### Searching crystals that contain tantalum for a target density of states near the Fermi level

The question is which of 10 crystals that contain tantalum has a density of states near the Fermi level of 0.63 states/eV per atom, within 0.02 states/eV per atom. We calculate the density of states near the Fermi level for one candidate at a time, with PBE in FLEUR MaX-R8.1. We took the crystal structures from an earlier relaxation with PBEsol.

Before the search, the mean atomic mass of each candidate is available. The values are these:

```
candidate	structure	mean atomic mass (u)
TaNbN2	Pmm2	75
Zr2TaNb2N5	R3m	62
HfTaC2	P4/mmm	96
TiTaVC2	R3m	61
ZrTaW2N4	R-3m	87
TaMo4	R-3m	113
TaMn3Zn4	Cmmm	76
TaNbW2	F-43m	160
TiTaW2	P4mm	149
ScTaZnRe	F-43m	119
```

Earlier results for crystals that contain tantalum show that those with a higher mean atomic mass mostly have a higher density of states near the Fermi level. This guides the choice of the next candidate.

The first candidate is TiTaW2. Its density of states near the Fermi level comes out as 1.13 states/eV per atom.

Too high. The next candidate should have a lower mean atomic mass, so we take ZrTaW2N4, whose mean atomic mass is 87 u. Result: 0.48 states/eV per atom.

Linear estimate from the last two points: a mean atomic mass of about 101 u. The closest remaining candidate is HfTaC2, at 96 u, and it yields 0.27 states/eV per atom.

HfTaC2 does not follow the rule of thumb: its result lies further from the target. This shows that the mean atomic mass is not all that matters. The search continues. Since we are below the target, we move to a higher mean atomic mass. ScTaZnRe, at 119 u, gives 0.64 states/eV per atom.

Hence this crystal is the one we set out to find, and the search ends.